## Searching among crystals that contain selenium for a target band gap

Which of 11 crystals that contain selenium has a band gap of 1.43 eV, to within 0.06 eV? To answer this, the band gap is calculated with LDA in CP2K 2026.2 for one candidate at a time.

Earlier calculations provide the formation energy for every candidate, as given in the following table.

| candidate | structure | formation energy (eV/atom) |
|---|---|---|
| Cd4Pb2Se3S3 | P3m1 | -0.4672 |
| ZrSnSe4 | C2/m | -0.7891 |
| Mg4Se3S | Pm-3m | -1.2798 |
| Ga2GeTe2Se2 | I-4m2 | -0.1240 |
| In3Ag3Te5Se | Cm | -0.2048 |
| ZnSnSe2 | R3m | -0.3777 |
| Al4Te3Se3 | P2/m | -0.5803 |
| Cd6Sn2TeSe7 | Pm | -0.4232 |
| Cd3SeS2 | P3m1 | -0.6170 |
| ZrSnSe4 | I-4 | -0.5623 |
| Mg3ZnSe4 | R-3m | -0.9996 |

In earlier results for crystals that contain selenium, the formation energy and the band gap mostly move in opposite directions, those with a higher formation energy having a smaller band gap. This serves as a guide to the choice.

The first candidate is Cd6Sn2TeSe7, for which the band gap comes out as 0.00 eV.

The result lies below the target. A candidate with a lower formation energy is therefore selected, namely Mg4Se3S, at -1.2798 eV/atom, and its calculation yields 1.64 eV.

The result lies above the target. A candidate with a higher formation energy is therefore selected, namely Mg3ZnSe4, at -0.9996 eV/atom, and its calculation yields 0.64 eV.

The search concluded without a result after three runs. Taken together with the guiding criterion, the computed values indicate a formation energy between -1.2798 eV/atom and -0.9996 eV/atom for the sought crystal, but no untried candidate lies within that range. Of the crystals studied, Mg4Se3S came nearest, with 1.64 eV.